I look among 10 crystals that contain aluminium for one with a density of 2.9 g/cm³ within 0.2 g/cm³, calculating each candidate in turn with SCAN in VASP 6.6.1.

The mean atomic mass of each candidate is already known and is listed below.

| candidate | structure | mean atomic mass (u) |
|---|---|---|
| AlP | WC type | 29.0 |
| AlBN2 | P-4m2 | 16.5 |
| AlGaCo2 | Heusler | 53.6 |
| AlHO2 | Pa-3 | 15.0 |
| AlIn5N6 | P31m | 57.1 |
| LiAl2Ir | Heusler | 63.3 |
| Al4C3 | R-3m | 20.6 |
| GaAlP2 | P3m1 | 39.7 |
| AlSb | wurtzite | 74.4 |
| LiAl2Pd | Heusler | 41.8 |

Earlier results for crystals that contain aluminium show that those with a higher mean atomic mass mostly have a higher density. I used this to choose among the candidates.

My first calculation is for AlIn5N6 and gives 6.5 g/cm³. The result is too high. I move to a lower mean atomic mass and try Al4C3 (20.6 u), which gives 3.0 g/cm³. This crystal meets the target of 2.9 g/cm³, which ends the search.